# Which biaxial strain in the (11-20) plane gives ScAlO3 (R32) the wanted volume per atom

Runs with MACE-MPA-0+D3(BJ) in MACE were used to locate the biaxial strain in the (11-20) plane at which the volume per atom of ScAlO3 (R32) equals 9.924 Å³ to within 0.020 Å³. The set of possible settings is fixed: -1.5, -0.75, 0, +0.75 and +1.5 %.

The first run, at 0 %, gives 10.123 Å³. So far the value is too high. The next setting follows from the fact that stretching a crystal usually gives it more volume, which points to -1.5 %. Its result is 9.930 Å³. This is close enough to 9.924 Å³, and the search ends after two runs.